The biaxial strain in the (0001) plane that brings ScInN2 (R-3m) to the wanted volume per atom

For ScInN2 (R-3m), I look for the biaxial strain in the (0001) plane at which the volume per atom comes to 11.1 Å³, within 0.1 Å³, using LDA in SIESTA 5.4.2. I can run the calculations at -3.6, -2.4, -1.2 and 0 % and at no other settings.

The first result, at 0 %, is 11.7 Å³. At this point the result is too high, and stretching a crystal usually gives it more volume. That points to −2.4 %, and the run there gives 11.3 Å³.

From the last two runs, a linear estimate gives about −3.6 %. The nearest available setting is −3.6 %, and there I get 11.1 Å³. That result is close enough to 11.1 Å³, and the search ends after three runs.